**Finding the biaxial strain in the (001) plane that gives ZrSO (P4/nmm) the wanted band gap**

We want to find the biaxial strain in the (001) plane at which ZrSO (P4/nmm) has a band gap of 2.00 eV, within 0.01 eV. The runs are done with HSE06@PBE in GPAW. We did not relax the structures again, since they had already been relaxed with PBE. Keep in mind that calculations are available only at -1.5, -0.75, 0, +0.75 and +1.5 %, so the answer has to be one of these settings.

We start at 0 % and obtain 1.88 eV. The result falls short of the target. A second point is needed to see the trend, and at -0.75 % we find 1.82 eV.

The linear estimate through the last two runs is about +1.50 %. At +1.5 %, the nearest setting available, the result is 2.00 eV. This is within the tolerance, so the search stops here.